**Finding a chosen band gap in one of the crystals of three elements**

Goal: find among 11 crystals of three elements one with a band gap of 2.016 eV within 0.200 eV. Candidates are calculated one after another using mBJ in VASP 6.6.1. Relaxation of the structures preceded these runs and used r2SCAN.

Each candidate's mean atomic mass is known in advance:

| candidate | mean atomic mass (u) |
|---|---|
| YTaO4 (P2/c) | 55.6 |
| Mg2SeS (Ima2) | 39.9 |
| Ga6As5N (P31m) | 67.2 |
| Sc5InN6 (Cm) | 35.3 |
| La4Si3O12 (R-3m) | 43.8 |
| Ga4As3P (I-42m) | 66.8 |
| ZrNiO3 (R3c) | 39.6 |
| TaIrGe (half-Heusler) | 148.6 |
| SrSnO3 (P6_3mc) | 50.9 |
| ReTeS (F-43m) | 115.3 |
| GeTe2O6 (P2_1/c) | 47.1 |

Guide for this search: among crystals of three elements, those with a higher mean atomic mass mostly have a smaller band gap. This comes from earlier results.

The search starts with Ga6As5N, which gives 0.640 eV.

That is too low. Next comes a crystal with a lower mean atomic mass: Mg2SeS, at 39.9 u. It gives 4.206 eV.

A straight line through the last two results puts the target at a mean atomic mass of about 56.7 u. YTaO4 comes nearest among those left, at 55.6 u. It gives 5.255 eV.

The result for YTaO4 moved away from the target, against the rule of thumb. The mean atomic mass is not all that counts. The search goes on. Since the result is too high, we chose Ga4As3P, whose mean atomic mass is higher at 66.8 u, and obtained 1.873 eV.

This crystal fits. The search is complete after four runs.